Among 12 crystals with the antifluorite structure, one is sought whose maximum zone-centre phonon frequency without LO shift is 136.79 cm⁻¹, within 10.00 cm⁻¹. Each candidate is calculated in turn, using r2SCAN in the unnamed plane-wave code. The mean atomic mass is already known for all candidates. It is given in the table below.

| candidate | mean atomic mass (u) |
|---|---|
| Zn2Si | 53 |
| In2Rh | 111 |
| Cd2Si | 84 |
| In2Au | 142 |
| Li2S | 15 |
| Zn2Sn | 83 |
| Li2Se | 31 |
| Co2P | 50 |
| Mg2Si | 26 |
| Li2Te | 47 |
| Mg2Sb | 57 |
| Li2O | 10 |

For crystals with the antifluorite structure, a higher mean atomic mass mostly goes with a lower maximum zone-centre phonon frequency without LO shift. The search uses this as a guide.

The search starts with Mg2Si. It gives 284.53 cm⁻¹. The result is too high. The next candidate is Zn2Sn, with a higher mean atomic mass of 83 u. It gives 142.34 cm⁻¹. This is the crystal that was looked for. The search ends here.